Among 12 point defects in crystals that contain sulfur, a crystal with a maximum gap near the Fermi level of 0.423 eV, within 0.050 eV, is sought. Candidates are calculated one after the other with PBEsol in GPAW. Earlier calculations provide the change in volume per atom of every candidate, as shown below.

```
candidate,crystal structure,defect,change in volume (%)
Ga2TeS2,I4_1md,"Pb-doped, cell of 30 atoms",2.907
Ba2CaWS6,I4/m,"La-doped, cell of 30 atoms",-1.891
CrCuSnS4,Imma,"Hf-doped, cell of 28 atoms",-0.662
SrB4S7,Pmn2_1,"La-doped, cell of 48 atoms",-1.141
Zn2Cd2SeS3,P3m1,"Al-doped, cell of 32 atoms",-0.060
Cd4Hg2SeS5,P3m1,"Al-doped, cell of 36 atoms",-0.508
LiPt2S3,R-3m,25% Co,-2.369
Zn8Se3S5,P3m1,20% P,0.145
Mn2SeS,R-3m,"Cl-doped, cell of 28 atoms",-0.839
LiGaSeS,Pmn2_1,"Pb-doped, cell of 32 atoms",2.129
Zn4SeS3,Pm,8.33% Cl,2.298
ZnCdSeS,R3m,14.3% Br,3.050
```

For point defects in crystals that contain sulfur, it is known from earlier results that a larger change in volume per atom mostly goes with a larger maximum gap near the Fermi level. Candidates are chosen with this in mind.

A first calculation was made for Al-doped Zn2Cd2SeS3, giving 1.063 eV. The last result lies above the target, which points to a crystal with a smaller change in volume per atom. LiPt2S3 with 25% Co, at −2.369 %, produces 0.213 eV. From a straight line through the last two points, the target is expected at a change in volume per atom of about −1.799 %. The run was made for La-doped Ba2CaWS6, whose change in volume per atom of −1.891 % is closest, giving 0.392 eV. The result matches the target, 0.423 eV, and this crystal is accepted. The search is completed after three runs.